Aim: among 9 crystals of three elements, find one with a heat capacity at 300 K of 18.78 J/(K·mol of atoms), within 0.20 J/(K·mol of atoms). Candidates are calculated one by one with PET-OMAD-S in UPET.

Each candidate has a known mean nearest-neighbour distance from earlier calculations. They are as follows.

\begin{tabular}{lr}
\hline
candidate & mean nearest-neighbour distance (Å) \\
\hline
BaHI (P4/nmm) & 2.9392 \\
ZnAl2Te4 (I-4) & 2.6362 \\
AlBP2 (R3m) & 2.0742 \\
MgGeS3 (R-3) & 2.4081 \\
Ta2VN3 (P-6m2) & 2.1508 \\
PdAsS (P2\_13) & 2.3564 \\
NiCuSn (I4/mmm) & 2.5290 \\
Zr2TiB6 (R-3m) & 2.0059 \\
Sr2CuO3 (Immm) & 2.1183 \\
\hline
\end{tabular}

For crystals of three elements, earlier results link a larger mean nearest-neighbour distance with a higher heat capacity at 300 K in most cases. That trend steers the choice of candidate.

PdAsS is calculated first and gives 23.28 J/(K·mol of atoms). That is too high, so next comes a crystal with a smaller mean nearest-neighbour distance: AlBP2, at 2.0742 Å. It gives 18.73 J/(K·mol of atoms). That result meets the target of 18.78 J/(K·mol of atoms), and the search stops after two runs.